# The share of Y replaced by Ga at which YCuO2 (P6_3/mmc) reaches a given lattice parameter a

Goal: the share of Y replaced by Ga where YCuO2 (P6_3/mmc)'s lattice parameter a comes to 3.2131 Å, within 0.0300 Å. Calculations are done with SevenNet-l3i5 in SevenNet 0.13.0. The available settings are 0, 25, 50, 75 and 100 %, and no others.

First run: 50 %. Result: 3.2898 Å. This is too high. One run does not show which way to go. So a second run is made at 25 %. It gives 3.4299 Å. A straight line through the last two runs reaches the target at about 64 %. The nearest available setting is 75 %. It gives 3.1499 Å. The results for 50 % and 75 % bracket 3.2131 Å. Both miss the tolerance. We report 75 % as the closest, with 3.1499 Å. A straight line through the two results gives about 64 % for the target.